The question was which of 11 crystals that contain gallium has a band gap of 4.131 eV, to within 0.200 eV. I calculated the band gap for one candidate at a time with revPBE in Quantum ESPRESSO. I should mention that the crystal structures were relaxed beforehand with PBEsol, not with the method used here.

The table below lists each candidate together with its mean atomic mass, known beforehand.

```
candidate          mean atomic mass (u)
Y5GaN6 (P-6m2)                    49.86
AlGa3P4 (P-43m)                   45.01
GaP (wurtzite)                    50.35
Ga3SbAsP (Imm2)                   72.80
Ga5SbAs2P2 (R3m)                  68.22
ScGaO3 (R3c)                      32.54
YAl2GaN4 (P-42m)                  33.58
GaGeN2 (P6_3/mmc)                 42.59
GaInO3 (R32)                      46.51
ScGaO3 (R32)                      32.54
Ga4As3N (P-43m)                   64.71
```

Among crystals that contain gallium, a higher mean atomic mass usually goes with a smaller band gap, at least in earlier results. That steered which candidates I picked.

The search began with Ga5SbAs2P2, giving 0.000 eV.

Too low, so I moved to a crystal with a lower mean atomic mass, namely ScGaO3 (R3c) (32.54 u), which gave 4.080 eV.

So this is the crystal in question, and the search ended after two runs.